We want the in-plane stress of Mo2TeSeS2 (P3m1) to come to -2.9 GPa, within 0.5 GPa, by changing the biaxial strain in the (0001) plane. Calculations with PET-OMat-S+D3(BJ) in UPET show when it does. Only the settings -2.4, -1.2, +1.2 and +2.4 % are available for runs.

A first run at +2.4 % gives 4.9 GPa. The value is too high. Since more stretching needs more tensile stress, the next setting to try is -1.2 %, which gives -2.8 GPa. That meets the target: -1.2 % gives -2.8 GPa, after two runs.